## Finding a target band gap among crystals with the rutile structure

The aim was to find which of 14 crystals with the rutile structure had a band gap of 1.4 eV, within 0.1 eV. The band gap was calculated for one candidate at a time with PBE in FLEUR. The structures used here had first been relaxed with PBEsol. The mean atomic mass of every candidate was already known and is listed below.

| candidate | mean atomic mass (u) |
|---|---|
| Ti2N | 36.58 |
| NbO2 | 41.63 |
| RhS2 | 55.68 |
| RhSe2 | 86.95 |
| CdF2 | 50.14 |
| HfS2 | 80.87 |
| MnF2 | 30.98 |
| SnS2 | 60.94 |
| MgF2 | 20.77 |
| NiF2 | 32.23 |
| RuO2 | 44.36 |
| BeH2 | 3.68 |
| CaH2 | 14.03 |
| PbBr2 | 122.34 |

In earlier results for crystals with the rutile structure, those with a higher mean atomic mass mostly had a smaller band gap, and this trend guided the search.

The first calculation, for Ti2N, gave a band gap of 0.0 eV.

Being too low, this pointed to a crystal with a lower mean atomic mass. The choice was CaH2, with 14.03 u, and it gave 2.8 eV.

A linear estimate from the last two results placed the target near a mean atomic mass of 25.30 u. The closest remaining candidate was MgF2, at 20.77 u, which gave 7.1 eV.

The result for MgF2 moved away from the target, against the rule of thumb, so the mean atomic mass was not all that mattered. The search continued. Being too high, this pointed to a crystal with a higher mean atomic mass. The choice was NiF2, with 32.23 u, and it gave 1.4 eV.

This crystal satisfied the target within the tolerance, and no further candidates were checked.